For InTlSeS (P4/mmm), we search for the pressure that gives a density of 7.06 g/cm³ within 0.01 g/cm³. The runs use PBE in VASP. Calculations are available only at 0, 0.5, 1 and 2 GPa.

The search begins at 0 GPa, with a result of 6.99 g/cm³. So far the value is too low. The next setting is 1 GPa, chosen because pressure raises the density. It gives 7.13 g/cm³. A straight line through the last two runs reaches the target at about 0.50 GPa. The nearest available setting is 0.5 GPa. It gives 7.06 g/cm³. It matches the target of 7.06 g/cm³ within the tolerance. No further runs are needed.